Using PBEsol in VASP, the minimum direct gap is calculated for candidates from a set of 8 crystals of four elements, one after another, until one reaches 1.3 eV within 0.1 eV. Values of the mean nearest-neighbour distance for the candidates are known from earlier calculations and are collected below.

```
candidate    structure  mean nearest-neighbour distance (Å)
NaNb2AgO6           R3                               1.9958
Cs2CdPbI6        Fm-3m                               3.2279
ScAl2InN4        P-42m                               1.9677
K2TaSbO6         Fm-3m                               2.1520
Al2Ga2Sb3As      P-4m2                               2.5972
TiSnPb2S6         Amm2                               2.4106
Al8Sb4AsP3         R3m                               2.4610
NaLiB2Cl8         Amm2                               1.9844
```

Earlier results for crystals of four elements show that those with a larger mean nearest-neighbour distance mostly have a smaller minimum direct gap. This guides the choice of candidates.

The first candidate is Al8Sb4AsP3, whose minimum direct gap comes out as 0.3 eV.

Because the last result is too low, the search moves to a crystal with a smaller mean nearest-neighbour distance, namely TiSnPb2S6 (2.4106 Å). The result is 1.3 eV.

This crystal meets the target of 1.3 eV within the tolerance, and the search ends after two runs.